In this exercise, the shear strain between [0001] and [1-100] is varied until the minimum direct gap of LiScF4 (R-3m) lies within 0.01 eV of 6.61 eV. The minimum direct gap is calculated with LAK in VASP. Before these calculations, the structures had been relaxed with another method, PBE. Keep in mind that calculations are possible at 0, +1.5, +3 and +4.5 % only.

We start at 0 % and obtain 6.74 eV. Since the starting setting was an extreme one and its result came out too high, the search can only move in one direction. Trying +1.5 % gives 6.70 eV. Next, a linear estimate from the last two runs gives about +4.9 %, so the run is made at +4.5 %. It gives 6.61 eV. Since this is within the tolerance, no further runs are needed. In total the search took three runs.